## Tuning the volume per atom of SiGe5N8 (I-4) by biaxial strain in the (001) plane

This search seeks the biaxial strain in the (001) plane for which SiGe5N8 (I-4) has a volume per atom of 11.27 Å³, with a tolerance of 0.01 Å³. Each run is a PBEsol calculation performed in GPAW. Calculations are available only at the following settings: -0.75, 0, +0.75 and +1.5 %.

The search begins at 0 %, where the result is 11.13 Å³.

So far the value is too low. It is known that stretching a crystal usually gives it more volume. The search therefore moves to +1.5 %, and the result is 11.27 Å³.

This value satisfies the tolerance, and the search therefore ends.